# Searching elemental crystals for a target maximum zone-centre phonon frequency without LO shift

There are 9 elemental crystals to choose from. We want one with a maximum zone-centre phonon frequency without LO shift of 147.2 cm⁻¹, give or take 7.0 cm⁻¹. Each candidate is calculated in turn with EAM in LAMMPS. Earlier calculations supply one number per candidate: its mean nearest-neighbour distance. The table gives these numbers.

```
candidate  structure  mean nearest-neighbour distance (Å)
Au              R-3m                               2.8787
Ag            P6/mmm                               2.7353
Zr            P6/mmm                               3.0033
Pd               hcp                               2.7389
Pb               hcp                               3.4890
Co               hcp                               2.4954
Cu          P6_3/mmc                               2.5495
Re               hcp                               2.7395
Ti            P6/mmm                               2.7250
```

The choice follows a trend seen in earlier results for elemental crystals. In these crystals, the maximum zone-centre phonon frequency without LO shift mostly falls as the mean nearest-neighbour distance rises. A larger mean nearest-neighbour distance usually means a lower maximum zone-centre phonon frequency without LO shift. The first candidate is Re. Its maximum zone-centre phonon frequency without LO shift comes out at 249.2 cm⁻¹. Too high. Zr has a larger mean nearest-neighbour distance, namely 3.0033 Å, so it comes next. It gives 196.5 cm⁻¹. That is too high. So the next crystal should have a larger mean nearest-neighbour distance. We pick Pb, with 3.4890 Å. It gives 71.4 cm⁻¹. So the search comes up empty. The wanted mean nearest-neighbour distance should sit between 3.0033 Å and 3.4890 Å. That follows from the results so far and from the rule that guided the search. But none of the remaining candidates lies in that range. The closest was Zr, with 196.5 cm⁻¹.